r2SCAN+rVV10 calculations in VASP locate the biaxial strain in the (0001) plane that gives Cr2SbTe (P-6m2) a mean nearest-neighbour distance of 2.825 Å, within 0.003 Å. The setup permits calculations at -2.4, -1.2, 0, +1.2 and +2.4 % and at no other settings.

A first calculation at 0 % returns 2.794 Å. The current result is too low, and stretching a crystal usually moves its atoms apart. The search therefore tries +2.4 % next and obtains 2.826 Å. This is close enough to 2.825 Å to meet the tolerance, so no further runs follow.